My question here is simple: what biaxial strain in the (0001) plane brings the mean nearest-neighbour distance of Na2SeO3 (P321) to 1.9665 Å, give or take 0.0009 Å? To find out, I ran PBEsol calculations in VASP. Only the following settings could be computed: 0, +0.75, +1.5 and +2.25 %.

I began with 0 %, which gives 1.9472 Å.

So far the value was too low. It is well established that stretching a crystal usually moves its atoms apart, so the next setting to try was +1.5 %, and it gave 1.9597 Å.

Drawing a straight line through the last two results, I expect the target near +2.32 %. I ran the closest available setting, +2.25 %, and got 1.9662 Å.

Since this is within the tolerance, there was no need for another run.

I have gathered all of these runs in the table that follows, listed in the order I ran them.

| strain (%) | mean nearest-neighbour distance (Å) |
|---|---|
| 0 | 1.9472 |
| 1.5 | 1.9597 |
| 2.25 | 1.9662 |